From a set of 13 crystals of space group R-3m that contain oxygen, a crystal with an elastic constant C11 of 289 GPa, within 7 GPa, is to be found. For this, PET-OMat-S calculations in UPET are carried out on one candidate after another. Earlier calculations provide the volume per atom for every candidate. These values are given in the following table.

```
candidate   volume per atom (Å³)
CaPd4O8                     14.5
Li3PdOs3O8                  10.6
Mg3Zn2O5                     9.9
AlGaAu2O4                   12.0
EuMnO2                      13.9
CuRhO2                      12.0
Ca3Mn2O8                    12.8
InCuO2                      14.2
CuAg2O2                     12.5
AuSbO2                      17.7
Li2TaCo3O8                   9.9
NiO                          9.4
Na2MgMn3O8                  11.4
```

Earlier results for crystals of space group R-3m that contain oxygen show that those with a larger volume per atom mostly have a lower elastic constant C11. This guides the choice of candidates.

Beginning with CaPd4O8, the calculation yields an elastic constant C11 of 167 GPa. To bring the result up, a candidate with a smaller volume per atom is needed. The next calculation is for Li3PdOs3O8, with a volume per atom of 10.6 Å³, and gives 37 GPa. Against the expected tendency, Li3PdOs3O8 takes the result further from the target. The volume per atom evidently does not determine the outcome alone, and the search goes on. Since the value falls short of the target, the next candidate should have a smaller volume per atom. The calculation for NiO, whose volume per atom is 9.4 Å³, gives 292 GPa. The crystal thus meets the target of 289 GPa, and the search concludes.